Goal: find the shear strain ε_xy at which the energy above the undeformed crystal of SrO (rock salt) equals 3.3 meV/atom to within 0.2 meV/atom. Method: PBEsol calculations in the unnamed code. The available settings are +0.29, +0.57, +0.86, +1.14, +1.43, +1.71 and +2 %. Values between them cannot be run.

Run 1 is at +0.57 % and gives 0.4 meV/atom. The next run uses +1.14 % and gives 1.5 meV/atom. This choice follows from two facts: the value so far is too low, and the energy rises as the crystal is deformed further. The direction was right, but the step was too small. A run at +1.43 %, further in the same direction, gives 2.3 meV/atom.

The target is not yet reached, but the direction is correct. The next setting is +2 %, which gives 4.6 meV/atom. Since the target falls between the values at +1.43 % and +2 %, we try +1.71 %, between these two settings. The result is 3.3 meV/atom. This lies within the tolerance around the target, and the search is complete after five runs.